Which biaxial strain in the (0001) plane brings the minimum optical phonon frequency of RhMo (R-3m) to 98 cm⁻¹, within 1 cm⁻¹? Calculations with PBE in SIESTA 5.4.2 can answer this. Calculations can only be run at the following settings: -1, 0, +1 and +2 %.

At 0 %, the calculation gives 108 cm⁻¹. Too high, but with only one run the direction is unknown. A run at +2 % gave 98 cm⁻¹. This lies within the tolerance, so the search ends here.